Looking for the pressure that puts the density of Mg2Pb (antifluorite) at 5.12 g/cm³ to within 0.04 g/cm³, using PET-OMat-S calculations in UPET. The available settings are limited to 0, 2, 4 and 6 GPa, and the answer must be sought among these.

Run 1 at 6 GPa gives 5.87 g/cm³.

2 GPa is the next setting to try, since the current value is too high and pressure raises the density. It comes out at 5.43 g/cm³.

Drawing a straight line through the last two points puts the target near -0.8 GPa. So next is 0 GPa: 5.15 g/cm³.

This falls within the tolerance of the target, and the search ends after three runs.